The thickness of a film with (110) faces required for the net spin moment per atom of TiCo (CsCl type) to reach 0.035 μB, within a tolerance of 0.009 μB, is located by a series of PBE runs in GPAW. Runs could be performed at 6.3, 8.4, 10.5 and 12.7 Å only.

The search is started at 8.4 Å, where 0.112 μB is obtained. Since the value is too high and its dependence on the setting is not yet known, a run at 12.7 Å is added, giving 0.211 μB. The last step went in the wrong direction, so 6.3 Å, on the other side, is tried next, giving 0.035 μB. With this value, the target of 0.035 μB is reached within the tolerance after three runs, and the search was stopped.